Selecting from crystals of space group Cm by effective hole mass

Which of 13 crystals of space group Cm has an effective hole mass of 0.611 mₑ within 0.020 mₑ? The effective hole mass is calculated with r2SCAN in the unnamed code, one candidate at a time.

The table lists the minimum direct gap of each candidate from previous calculations.

| candidate | minimum direct gap (eV) |
|---|---|
| AlGa5As2P4 | 1.774 |
| Ga5As4P | 1.210 |
| Mg2Zn4Te3S3 | 1.236 |
| AlIn6As7 | 0.373 |
| Ga3In4AsP6 | 1.206 |
| Y7AlN8 | 1.871 |
| AlInBP3 | 1.016 |
| Sc3AlGa2N6 | 2.618 |
| Zn2SnTe2Se | 0.957 |
| AlInBAs3 | 0.810 |
| Cd2Pb3Te3Se2 | 1.460 |
| AlIn2As2P | 1.131 |
| AlIn4Sb5 | 0.388 |

Since earlier results for crystals of space group Cm show that a larger minimum direct gap mostly goes with a larger effective hole mass, the choice follows this trend. The first candidate, Ga3In4AsP6, gives 0.179 mₑ. Since the result is too low, we turn to a larger minimum direct gap and take Y7AlN8 (1.871 eV). It gives 0.488 mₑ. A larger minimum direct gap should raise the result, so Sc3AlGa2N6 (2.618 eV) is calculated next, giving 0.650 mₑ. After three runs, the search (target: 0.611 mₑ) ended without a match. The results and the guiding rule point to a minimum direct gap between 1.871 eV and 2.618 eV, yet no remaining candidate lies in that interval. The closest result was 0.650 mₑ, for Sc3AlGa2N6.